To find a crystal with an elastic constant C13 of 35.22 GPa within 2.00 GPa among 10 crystals that contain gallium, candidates are calculated one after another with PET-OMat-S+D3(BJ) in UPET.

Earlier calculations give the mean nearest-neighbour distance of each candidate, listed in the table below.

\begin{tabular}{lr}
\hline
candidate & mean nearest-neighbour distance (Å) \\
\hline
Al2Ga4As3P3 (P3m1) & 2.396 \\
Ga2TeSe (P6\_3mc) & 2.515 \\
Ga2Tl2Se3S (P3m1) & 2.573 \\
AlGa7As6P2 (R3) & 2.400 \\
Ga4InAsP4 (I-4) & 2.387 \\
GaIn3Te2S2 (P3m1) & 2.654 \\
Sc2Ga3InN6 (P3m1) & 2.184 \\
Ga4Se3S (P3m1) & 2.440 \\
Al2GaSbP2 (I-4m2) & 2.427 \\
Al6Ga2Te2Se3S3 (P3m1) & 2.456 \\
\hline
\end{tabular}

Within crystals that contain gallium, those with a larger mean nearest-neighbour distance have mostly shown a lower elastic constant C13 in earlier results, and the selection follows this rule.

First, Ga2TeSe is calculated, giving an elastic constant C13 of 8.88 GPa. Since the result falls short of the target, the next choice is Al2Ga4As3P3, whose mean nearest-neighbour distance of 2.396 Å is smaller. It yields 33.52 GPa. With this result the crystal sought is found, and no further candidates are examined.